### Finding the strain along [0001] under uniaxial stress that gave Mg3GaInO6 (R3m) a set band gap

The question was at which strain along [0001] under uniaxial stress the band gap of Mg3GaInO6 (R3m) came to 2.17 eV, within 0.01 eV. This was answered by PBE calculations in SIESTA 5.4.2. Before these runs, the structures had been relaxed using PBEsol. We could run the calculations at -4.5, -3, -1.5 and 0 %, and at no other settings.

The series began at 0 %, with a result of 2.22 eV. The first run had used a setting at one end of the range, and its result was too high. Only settings on one side were left, so -3 % came next. It gave 2.09 eV. Fitting a straight line to the last two runs gave about -1.2 %. The closest setting on hand, -1.5 %, was run next and gave 2.17 eV. The result lay within the tolerance, so the search stopped there.